### SiGe2Sn (P3m1): solving for the strain along [1-100] under uniaxial stress that yields a given transverse strain

At what strain along [1-100] under uniaxial stress does SiGe2Sn (P3m1) reach a transverse strain of −0.816 %, to within 0.090 %? To find out, we run MACE-MPA-0 calculations in MACE at several settings. You can choose from -3, -1.5, +1.5 and +3 %. Other settings cannot be run.

To begin, we calculate at +1.5 %. The result is −0.445 %. Running +3 % next gives −0.870 %. This setting was chosen because the value was too high and a crystal that is stretched in one direction usually shrinks across it. This is within the tolerance of the target, so the search stops here.